Searching among crystals that contain antimony for a given minimum direct gap

The task: find which of 14 crystals that contain antimony reaches a minimum direct gap of 0.5 eV, within 0.1 eV, calculating one candidate at a time with PBEsol in VASP.

For each candidate, the formation energy is known from earlier calculations:

```json
[
  {"candidate": "HfRhSb", "structure": "half-Heusler", "formation energy (eV/atom)": -0.97},
  {"candidate": "K3Sb2Cl9", "structure": "P321", "formation energy (eV/atom)": -1.40},
  {"candidate": "AlB2SbP2", "structure": "P3m1", "formation energy (eV/atom)": 0.02},
  {"candidate": "CaMg2Sb2", "structure": "P-3m1", "formation energy (eV/atom)": -0.72},
  {"candidate": "LiSbF6", "structure": "Fm-3m", "formation energy (eV/atom)": -2.55},
  {"candidate": "AlGaIn2Sb4", "structure": "I-4", "formation energy (eV/atom)": -0.09},
  {"candidate": "Al3In2SbAs4", "structure": "R3m", "formation energy (eV/atom)": -0.26},
  {"candidate": "Al3Sb2As", "structure": "Imm2", "formation energy (eV/atom)": -0.20},
  {"candidate": "AgSbSe2", "structure": "P3m1", "formation energy (eV/atom)": -0.05},
  {"candidate": "Al4SbAs3", "structure": "I-42m", "formation energy (eV/atom)": -0.34},
  {"candidate": "Al6SbAsP4", "structure": "Cm", "formation energy (eV/atom)": -0.45},
  {"candidate": "Li6BiSb", "structure": "R-3m", "formation energy (eV/atom)": -0.61},
  {"candidate": "NaSbO3", "structure": "R-3", "formation energy (eV/atom)": -1.73},
  {"candidate": "Li5SbO", "structure": "F-43m", "formation energy (eV/atom)": -0.92}
]
```

Earlier results for crystals that contain antimony show that those with a higher formation energy mostly have lower values of minimum direct gap. This guides the choice. First comes Al3Sb2As, which gives 1.1 eV. The value is too high, so AlB2SbP2 is tried next for its higher formation energy of 0.02 eV/atom. It gives 0.5 eV. That meets the target of 0.5 eV, and the search stops after two runs.